It is to be found which of 11 crystals that contain cadmium reaches a band gap of 0.50 eV to within 0.04 eV. For this, SCAN calculations in VASP are run on one candidate at a time. All calculations were performed on structures previously relaxed with PBE. The mean atomic mass of each candidate is already known and is listed below.

| candidate | mean atomic mass (u) |
|---|---|
| Rb2HfCdSe4 (P-6m2) | 97.2 |
| HfCdSb2 (P3m1) | 133.6 |
| Cd5Te4S (R3m) | 110.5 |
| Rb2HfCdTe4 (P-6m2) | 121.5 |
| HgCdTe2 (R3m) | 142.1 |
| ZnCd4Te3S2 (R3m) | 96.2 |
| Cd2PbP2 (P-4m2) | 98.8 |
| Cd2SeS (Pmn2_1) | 84.0 |
| Zn2Cd3TeSe4 (Cm) | 91.1 |
| SrLi8CdB4O12 (P2/m) | 18.9 |
| Cd3SbP (Cmme) | 98.0 |

The selection is guided by a trend seen in earlier results for crystals that contain cadmium: where the mean atomic mass is higher, the band gap is mostly smaller.

1. A first calculation was made for HgCdTe2, giving 0.00 eV.
2. The value is too low. The search moves to a lower mean atomic mass. For HfCdSb2, with 133.6 u, the result is 0.20 eV.
3. According to a straight line through the last two results, a mean atomic mass of about 120.8 u is needed. The nearest remaining candidate, Rb2HfCdTe4 (121.5 u), gave 0.00 eV.
4. The result for Rb2HfCdTe4 moved away from the target, against the rule of thumb, so the mean atomic mass is evidently not all that counts. The search was continued. To bring the result up, a candidate with a lower mean atomic mass is needed. The next calculation is for Cd5Te4S, with a mean atomic mass of 110.5 u, and gives 0.51 eV.

Since this crystal meets the target, it is taken as the result of the search, which required four runs.